Among 11 crystals of space group P4/mmm that contain copper, we look for one with a density of states near the Fermi level of 0.300 states/eV per atom within 0.030 states/eV per atom. LDA (VWN) calculations in FLEUR handle one candidate after the other. The crystal structures come from an earlier relaxation with PBE.

Below, we list the mean atomic mass that is already known for each candidate.

```
candidate	mean atomic mass (u)
Al2CoCu	44
Cd2Cu2N	73
CuPbPF	80
CuSnPF	58
Ta2CuPt	155
Ta2Cu	142
Nb2Cu	83
Al2Cu	39
Nb2CuPt	111
CuBiS2	84
CuGePF	47
```

This trend holds for crystals of space group P4/mmm that contain copper in earlier results: as the mean atomic mass gets higher, the density of states near the Fermi level mostly gets higher. It guides which candidate comes next.

For Ta2Cu, the first candidate, the calculation yields 0.646 states/eV per atom. The result exceeds the target. We pick Nb2CuPt, with a lower mean atomic mass of 111 u, and obtain 1.109 states/eV per atom. The rule of thumb fails for Nb2CuPt, whose result moves away from the target. Other factors besides the mean atomic mass matter. To bring the value down, the next candidate is Al2Cu, with a lower mean atomic mass of 39 u. It gives 0.308 states/eV per atom. The result falls within the tolerance of the target, so this crystal is the one sought, found after three runs.